We want the biaxial strain in the (001) plane at which the in-plane stress of AlCo2CuO4 (C2/m) reaches 5.7 GPa, within 0.6 GPa. PBEsol calculations in VASP answer this. We can run the calculation only at -1.5, -0.75, +0.75 and +1.5 %.

The search starts at -1.5 %, with a result of -5.7 GPa. Our current result is too low. Because more stretching needs more tensile stress, we choose -0.75 % next. That run gives -2.8 GPa. We draw a straight line through the last two results. It hits the target near +1.45 %. We run at +1.5 %, the closest setting, and get 5.3 GPa. That is close enough to 5.7 GPa, and we stop here after three runs.